**Finding the pressure that gives Sc2AlGaO6 (Cm) a target band gap**

We run VASP with PBEsol at several values of the pressure until the band gap of Sc2AlGaO6 (Cm) lies within 0.020 eV of 3.164 eV. The setup permits runs at 0, 4, 8 and 12 GPa. No intermediate or further settings enter the calculation.

Starting at 0 GPa, we find 2.849 eV.

The value from the first run is too low. That run used an extreme setting, so the search moves to the one side left open and tries 4 GPa. The result is 2.929 eV.

The direction is right and the step too small. We run next at 8 GPa, which yields 3.025 eV.

From a linear estimate through the last two points, the target lies at about 13.8 GPa. At the nearest setting, 12 GPa, we find 3.156 eV.

This is close enough to the target of 3.164 eV, and the protocol ends after four runs.